## Selection by maximum zone-centre phonon frequency without LO shift within a set of crystals of two elements

Which of the 11 crystals of two elements has a maximum zone-centre phonon frequency without LO shift of 232.5 cm⁻¹, within 20.0 cm⁻¹? To answer this, candidates were calculated one after another with WC in SIESTA. The table below gives the mean nearest-neighbour distance of every candidate as known from previous calculations.

```
candidate           mean nearest-neighbour distance (Å)
MgZn (P4/mmm)                                     2.812
FePt (CsCl type)                                  2.618
LaC2 (I4/mmm)                                     1.759
RuSe2 (rutile)                                    2.443
Ni3Pd (Cu3Au type)                                2.539
ZrN (NiAs type)                                   2.286
NiCu (P4/mmm)                                     2.467
RhSn (NiAs type)                                  2.689
Ag3Au (Cu3Au type)                                2.873
Li3Ti (Cu3Au type)                                2.916
CuSn4 (Ccce)                                      2.778
```

Among crystals of two elements, earlier results show that a larger mean nearest-neighbour distance generally goes with a lower maximum zone-centre phonon frequency without LO shift. This trend guided the choice of candidates.

The initial candidate was LaC2, whose maximum zone-centre phonon frequency without LO shift came out at 1638.2 cm⁻¹. With the result above the target, the search moved to Ag3Au, whose mean nearest-neighbour distance is larger at 2.873 Å, and obtained 188.1 cm⁻¹. A straight line through the last two results places the target at a mean nearest-neighbour distance of about 2.839 Å. Of the remaining candidates, MgZn (2.812 Å) comes closest, and it gave 230.7 cm⁻¹. This crystal thus satisfies the target of 232.5 cm⁻¹ and concludes the search.